**Search over pressure for a chosen lattice parameter a of Rb3CrBr6 (I4/mmm)**

At which pressure does the lattice parameter a of Rb3CrBr6 (I4/mmm) come to 8.22 Å, within 0.04 Å? The search answers this with AM05 calculations in SIESTA. Calculations are available only at 0, 2, 4 and 8 GPa.

At 8 GPa, the first run gives 7.41 Å. A result that is too low calls for a change of setting. The change is chosen because pressure usually shortens the lattice parameters. 2 GPa is taken next. It yields 7.88 Å. By a straight line through the last two results, the target lies at about −2.3 GPa. Of the available settings, 0 GPa is nearest. It yields 8.20 Å. The target of 8.22 Å is reached within the tolerance. The search ends after three runs.